# Crystals that contain tungsten with a specified effective electron mass

Problem: which of 16 crystals that contain tungsten has an effective electron mass of 0.52 mₑ within 0.01 mₑ? The effective electron mass is calculated one candidate at a time with r2SCAN+D3(BJ) in GPAW.

Values of band gap for the candidates, from earlier calculations:

```
candidate	structure	band gap (eV)
WS2	R3m	1.16
WMoTeS3	Cm	0.79
W2Mo2Te5S3	Pm	0.73
WSeS	Pm	1.02
W3Se2S4	Cm	1.12
W2TeS3	C2/m	0.78
W3MoTe2SeS5	Pm	0.81
WMo3S12	P4	1.13
W4Se7S	Cm	1.13
WMoTe2Se2	Pm	0.89
WMoSe2S2	P-3m1	0.55
W3MoTe2Se6	Pm	0.88
W2TeSe2S	Cm	0.95
W3MoTeS7	Cm	1.03
W2Se3S	Cm	1.11
W3MoTeSe3S4	Pm	0.73
```

Earlier results for crystals that contain tungsten show that those with a larger band gap mostly have a smaller effective electron mass. This guides the choice of the next candidate. The first candidate is WSeS, with an effective electron mass of 0.48 mₑ. The result falls short of the target. The next candidate has a smaller band gap: W2TeSe2S (0.95 eV), giving 0.52 mₑ. This is the crystal sought. The search is complete after two runs.